We want to find the biaxial strain in the (001) plane at which SiO2 (rutile) attains an in-plane stress of 9.32 GPa, to within 1.00 GPa. This is done with a series of calculations using PBE in Quantum ESPRESSO. Runs can be made at -2.4, -1.2, +1.2 and +2.4 %, but not at values in between or beyond these.

The first run, at −2.4 %, gives −12.91 GPa. The result up to this point is too low. It is known that more stretching needs more tensile stress, so the setting has to be shifted accordingly, and with −1.2 % the calculation gives −5.97 GPa. If the last two results are joined by a straight line, the target falls at about +1.4 %. The closest setting on offer is +1.2 %, which gives 4.95 GPa. A linear estimate from the last two runs places the target at roughly +2.2 %, so the next run is at the nearest available setting, +2.4 %. It gives 8.97 GPa. This lies within the tolerance of the target, so the search ends here.